For BP (zinc blende), we look for the strain along [110] under uniaxial stress that brings the lattice thermal conductivity at 300 K to 510.30 W/(m K), within 0.50 W/(m K). The runs are done with PBEsol in GPAW. Runs can only be done at -1.5, -1, -0.5 and 0 %. Nothing in between is available.

Starting at -0.5 %, the calculation returns 511.75 W/(m K). With the value too high and no trend from one run, the next calculation at 0 % gives 510.40 W/(m K). The target of 510.30 W/(m K) is met within the tolerance, and the search finishes after two runs.